Our goal is a band gap of 0.38 eV, within 0.05 eV, among 10 crystals that contain indium. We compute the band gap of one candidate after another with PBEsol in FLEUR. Before these calculations, we relax the crystal structures with LDA. The mean atomic mass is known for all candidates. The table collects it.

| candidate | structure | mean atomic mass (u) |
|---|---|---|
| GaInB2Sb2P2 | P3m1 | 64.0 |
| GaIn3As4 | P-43m | 89.2 |
| InAuSn | Cm | 143.5 |
| Y6AlInN8 | C2/m | 49.2 |
| Sc3Ga3In2 | P-6m2 | 71.7 |
| Sc3In2N5 | Immm | 43.5 |
| GaInSbAs | R3m | 95.3 |
| InAlN2 | Pmn2_1 | 42.5 |
| ScGaIn2O6 | R3 | 44.0 |
| GaInN2 | P-4m2 | 53.1 |

Earlier results for crystals that contain indium show that those with a higher mean atomic mass mostly have a smaller band gap. We use this to guide the choice.

1. We start with GaInSbAs, whose band gap comes out at 0.00 eV.
2. The value is too low. Next comes Sc3Ga3In2, whose mean atomic mass of 71.7 u is lower, and it gives 0.00 eV.
3. Too low. A lower mean atomic mass should help, so we try GaInN2 (53.1 u) and get 0.40 eV.

So this is the crystal we want. The search takes three runs in total.